### Search for the thickness of a film with (110) faces at which GaSb (zinc blende) reaches a target ionisation energy

Runs with PBE+rVV10L in VASP 6.6.1 determine at which thickness of a film with (110) faces the ionisation energy of GaSb (zinc blende) comes to 4.47 eV, within 0.01 eV. Before these calculations, each structure was relaxed with PBE. Runs are possible only at the following settings: 4.4, 8.8, 13.2 and 17.6 Å.

At 8.8 Å the result is 4.55 eV. Too high. With one run the direction is unknown, so a second run is made at 17.6 Å: 4.47 eV. This meets the target within the tolerance. The search ends after two runs.